Determining the biaxial strain in the (001) plane needed for a given volume per atom of SiGeO4 (P2_1)

This section shows how the biaxial strain in the (001) plane needed for a volume per atom of 14.52 Å³ in SiGeO4 (P2_1) can be found by calculation. We accept a deviation of 0.05 Å³ and use PBEsol in VASP 6.6.1. In the present case, a calculation can be run at -1.6, -0.8, 0, +0.8 and +1.6 % only.

We begin at +1.6 % and obtain 15.23 Å³. The value so far is too high. We know that stretching a crystal usually gives it more volume, so the next setting to try is 0 %. It gives 14.76 Å³. A straight line through the last two results reaches the target at about -0.82 %. The nearest available setting is -0.8 %, which gives 14.54 Å³. The result meets the target of 14.52 Å³ within the tolerance, and no further runs are needed.

All of the calculations described above are gathered below, listed in the order in which they were made.

| strain (%) | volume per atom (Å³) |
|---|---|
| 1.6 | 15.23 |
| 0 | 14.76 |
| -0.8 | 14.54 |